A search over the pressure for a target minimum direct gap of BaSrO2 (P4/mmm)

For BaSrO2 (P4/mmm), the minimum direct gap depends on the pressure. The aim is a minimum direct gap of 2.02 eV, within 0.03 eV. We calculate it with AM05 in ABINIT. Calculations are available only at the following settings: 0, 3, 6 and 12 GPa.

The first setting is 6 GPa. It gives 1.91 eV. The value is below the target. The direction to move is not yet known, so we try 0 GPa. The result is 2.17 eV.

On a linear estimate, the target lies at about 3.5 GPa. The nearest setting we can use is 3 GPa. There the value is 2.04 eV. The result is close enough to 2.02 eV. The search is complete after three runs.